# Search over the strain along [100] under uniaxial stress for a target minimum direct gap of Al4Se3S3 (P2/m)

At which strain along [100] under uniaxial stress does the minimum direct gap of Al4Se3S3 (P2/m) come to 0.582 eV, within 0.004 eV? This is determined with PBEsol+D3(BJ) in SIESTA. Prior to these calculations, the structures had been relaxed with PBE+D3(BJ). Calculations are available for -1.5, -0.75, 0, +0.75 and +1.5 % only.

At 0 %, the first run yields 0.601 eV.
Too high a value is obtained, so a second run is made at -0.75 % to establish the direction. The result is 0.580 eV.
This result lies within the tolerance, so no further runs are made.